We want the mean nearest-neighbour distance of WMoSi4 (Cmmm) to come to 2.552 Å, give or take 0.002 Å, by changing the thickness of a film with (010) faces. Each run is a calculation with PET-MAD-S 1.6 in UPET 0.3.1. Only the following settings are available for runs: 3.9, 7.9, 11.8 and 15.7 Å.

The run at 11.8 Å comes first and gives 2.547 Å.

We are below the target and do not yet know in which direction the value rises, so a second run is made at 15.7 Å. It yields 2.553 Å. Since this is within the tolerance, the search is finished after two runs.